Determination of the biaxial strain in the (100) plane required for a given density of Y2Al2SiGe (C2/m)

Calculations with PET-OMAD-S, carried out in UPET 0.3.1, are used to find the biaxial strain in the (100) plane at which Y2Al2SiGe (C2/m) has a density of 4.508 g/cm³, to within 0.020 g/cm³. At settings other than -1.5, 0, +1.5 and +3 %, no runs could be done.

The first run, at 0 %, gives 4.729 g/cm³.

The current result is too high, and stretching a crystal usually lowers its density. This fixes the side on which the next setting is chosen. At +3 % the calculation gives 4.500 g/cm³.

With this value the tolerance is met, and the search is complete.